### Matching a target band gap among crystals of three elements

The aim is to find, among 10 crystals of three elements, one with a band gap of 0.89 eV, give or take 0.10 eV. Candidates are calculated one by one with PBEsol in ABINIT.

Each candidate's mean nearest-neighbour distance is available from earlier work, summarised here:

```json
[
  {"candidate": "KSnP (P6_3mc)", "mean nearest-neighbour distance (Å)": 2.811},
  {"candidate": "Al2NiRu (Heusler)", "mean nearest-neighbour distance (Å)": 2.529},
  {"candidate": "K2PtC2 (P-3m1)", "mean nearest-neighbour distance (Å)": 2.099},
  {"candidate": "ZnGeAs2 (I-42d)", "mean nearest-neighbour distance (Å)": 2.437},
  {"candidate": "InB3N4 (P-43m)", "mean nearest-neighbour distance (Å)": 1.706},
  {"candidate": "LiNbO3 (Amm2)", "mean nearest-neighbour distance (Å)": 1.874},
  {"candidate": "AlNi5As (P4/mmm)", "mean nearest-neighbour distance (Å)": 2.361},
  {"candidate": "CaSnO3 (cubic perovskite)", "mean nearest-neighbour distance (Å)": 2.180},
  {"candidate": "SnPbSe2 (Pmm2)", "mean nearest-neighbour distance (Å)": 2.968},
  {"candidate": "YNbSi4 (I4/mmm)", "mean nearest-neighbour distance (Å)": 2.632}
]
```

Among crystals of three elements, a larger mean nearest-neighbour distance has mostly gone with a smaller band gap in earlier results. That is used here to pick candidates.

1. The first candidate is YNbSi4, with a band gap of 0.00 eV.
2. Since the value falls short, we turn to AlNi5As, with a smaller mean nearest-neighbour distance of 2.361 Å. The result is 0.00 eV.
3. Below target. Next is K2PtC2, chosen for its smaller mean nearest-neighbour distance (2.099 Å), and it gives 0.86 eV.

That is a match, which ends the search after three runs.